# Matching a target volume per atom within crystals of two elements

Which of these 10 crystals of two elements reaches a volume per atom of 24.058 Å³ (within 0.600 Å³)? We check one candidate after another with r2SCAN+rVV10 calculations in the unnamed plane-wave code. We already have the mean atomic mass for each candidate, so we list it here:

```
candidate          mean atomic mass (u)
ZrSe3 (P2_1/m)                       82
WTe2 (P6_3/mmc)                     146
In2Se3 (Pnma)                        93
HfS2 (R-3m)                          81
CoS (NiAs type)                      45
GeO2 (Fd-3m)                         35
NbSe2 (CdI2 type)                    84
AuSn (NiAs type)                    158
PbTe (Cmcm)                         167
NbSi2 (P6_222)                       50
```

The choice is guided by a trend seen in earlier results for crystals of two elements: the ones with a higher mean atomic mass mostly have a larger volume per atom.

1. We start with CoS, which gives 12.208 Å³.
2. To bring the value up, we choose a crystal with a higher mean atomic mass, namely WTe2 (146 u). The result is 25.694 Å³.
3. To bring the value down, we choose a crystal with a lower mean atomic mass, namely In2Se3 (93 u). The result is 30.008 Å³.
4. In2Se3 does not follow the rule of thumb: its result moved away from the target. So the mean atomic mass is not everything, and we continue. To bring the value down, we choose a crystal with a lower mean atomic mass, namely HfS2 (81 u). The result is 24.561 Å³.

The result falls inside the tolerance, so this crystal is the one we were after.